I looked for the strain along [100] under uniaxial stress at which LaYAl2O6 (I-42m) has a transverse strain of 0.39 %, allowing 0.04 % either way, using PBEsol in the unnamed plane-wave code. Please keep in mind that the runs are restricted to -1.6, -0.8, +0.8 and +1.6 %.

I began at -0.8 %, which gave 0.18 %. With the result too low, I relied on the fact that a crystal that is stretched in one direction usually shrinks across it. That points towards -1.6 %, which gave 0.37 %. With 0.37 % at -1.6 %, the target of 0.39 % is met, after two runs.